Among 12 chlorine-doped crystals, we look for a change in volume per atom of 2.194 %. A deviation of up to 0.500 % is accepted. Candidates are calculated one by one with PBE, using CP2K. Each candidate's distance to the site's neighbours has been calculated before. The values are listed below.

```
candidate	crystal structure	defect	mean distance to neighbours (Å)
LuY2ScO6	P3m1	Cl-doped, cell of 30 atoms	2.8616
Sr2ZrTiO6	I4/m	Cl-doped, cell of 40 atoms	2.4385
CsAlO2	Fd-3m	Cl-doped, cell of 32 atoms	2.3987
Pb3TeS2	P-3m1	Cl-doped, cell of 24 atoms	3.2525
SnPb2Se3	P-3m1	Cl-doped, cell of 24 atoms	3.1848
SnPbSeS	Pmm2	Cl-doped, cell of 32 atoms	3.1420
Pb3SeS2	I4/mmm	Cl-doped, cell of 30 atoms	3.2078
Mg3CdO4	P4/mmm	Cl-doped, −1% biaxial strain in the (001) plane, cell of 32 atoms	2.5629
PbSbS2Br	C2/m	Cl-doped, cell of 30 atoms	3.0301
HfTiN2	P4/mmm	Cl-doped, +2% biaxial strain in the (001) plane, cell of 32 atoms	2.4388
SiGeO4	C2	Cl-doped, cell of 36 atoms	2.2544
ZnCdSeS	Pmm2	Cl-doped, cell of 32 atoms	2.7761
```

Among chlorine-doped crystals, earlier results link distance to the site's neighbours and change in volume per atom: those with a larger distance to the site's neighbours mostly have a smaller change in volume per atom. This helps us pick. We start with Cl-doped Sr2ZrTiO6. The result is 3.169 %. Above the target. Next candidate: Cl-doped Mg3CdO4, with a larger distance to the site's neighbours of 2.5629 Å. Result: 12.274 %. The result for Cl-doped Mg3CdO4 moved away from the target. This goes against the rule of thumb. So distance to the site's neighbours is not all that counts. The search goes on. Since the result is too high, we choose a crystal with a larger distance to the site's neighbours. This is Cl-doped Pb3TeS2, at 3.2525 Å. Its result is -0.675 %. A straight line through the last two results puts the target at a distance to the site's neighbours of about 3.0997 Å. Of the remaining candidates, Cl-doped SnPbSeS comes nearest (3.1420 Å). It gives 0.424 %. A straight line through the last two results reaches the target at a distance to the site's neighbours near 2.9640 Å. The closest candidate still left is Cl-doped PbSbS2Br (3.0301 Å), which gives 2.380 %. This crystal meets the target of 2.194 %. The search ends after five runs.